This search goes through 8 crystals of space group Pmm2 that contain sulfur to find one with a band gap of 0.34 eV, within 0.01 eV. The band gap is calculated with PBEsol in GPAW 26.7.0, one candidate at a time. These calculations start from structures that had already been relaxed with rev-vdW-DF2.

We already know the mean atomic mass of all candidates. It is listed below.

\begin{tabular}{lr}
\hline
candidate & mean atomic mass (u) \\
\hline
Pb4TeSeS2 & 137.4 \\
MnBiSO2 & 65.6 \\
CoSbSO2 & 49.0 \\
Zn4Se3S & 66.3 \\
CrGaS2Br2 & 57.6 \\
CoBiSO2 & 66.4 \\
Pb4Se3S & 137.2 \\
Ge4Se3S & 69.9 \\
\hline
\end{tabular}

Since earlier results for crystals of space group Pmm2 that contain sulfur show that a higher mean atomic mass mostly comes with a larger band gap, the mean atomic mass gives us a hint about where to look. As a first try, Pb4Se3S gives 0.62 eV. The value lies above the target. A crystal with a lower mean atomic mass is therefore next: Ge4Se3S, whose mean atomic mass is 69.9 u. It gives 0.34 eV. This crystal matches the target, which ends the search after two runs.